This section describes a search for the share of F replaced by H that brings the Debye temperature of NaF (rock salt) to 486.8 K, with a tolerance of 3.0 K. All runs use rev-vdW-DF2 in CP2K. Only the settings 0, 25, 50 and 100 % are available for runs.

The search is started at 100 %, where 566.0 K is found.

The first run was made at the extreme setting of the range, and the value obtained there was too high. Only settings on one side remain, so 50 % is run next. It gives 496.5 K.

The direction of the last step was correct, but its size was too small. A further step to 25 % gives 488.5 K.

This result is accepted as within the tolerance, and the search is concluded.

A complete record of the runs is given in the following table, ordered as they were performed.

<table>
<tr><th>share replaced (%)</th><th>elastic Debye temperature (K)</th></tr>
<tr><td>100</td><td>566.0</td></tr>
<tr><td>50</td><td>496.5</td></tr>
<tr><td>25</td><td>488.5</td></tr>
</table>